The mean nearest-neighbour distance of Sc2Al2InN5 (Immm) should come to 2.110 Å, give or take 0.001 Å. We vary the pressure and compute the mean nearest-neighbour distance with PBEsol in VASP. The search is limited to 0, 1.5, 3, 4.5 and 6 GPa. Runs at other settings are not possible.

First run: 0 GPa, giving 2.119 Å. The current value is too high, and pressure usually brings the atoms closer together. We therefore try 1.5 GPa and get 2.115 Å.

From the last two runs, a straight line hits the target at roughly 3.4 GPa. At 3 GPa, the closest setting, the result is 2.110 Å. This lies within the tolerance of the target. The search took three runs.